The question is which biaxial strain in the (010) plane gives In4As3N (Pmm2) an in-plane stress of −1.294 GPa, with a tolerance of 0.300 GPa. LDA calculations in VASP settle it. The choice is limited to -2, -1, +1 and +2 %, since calculations are possible at these settings and at no others.

Starting at +2 %, the result is 2.481 GPa.

It is known that more stretching needs more tensile stress. Because the current value is too high, the next run used −1 % and obtained −1.279 GPa. This is within the tolerance. The search is complete after two runs.